The aim is to find the share of Ga replaced by Al at which the lattice parameter b of Ga4Sb3P (Amm2) reaches 8.4183 Å within 0.0030 Å. Each run uses PBEsol in VASP. Only the settings 0, 25, 50 and 75 % are available for calculation.

The first run, at 50 %, gives 8.4487 Å. Too high a value results. A second run at 0 % is made to find the direction and gives 8.4176 Å. The deviation from 8.4183 Å is within the tolerance. In total, the search took two runs.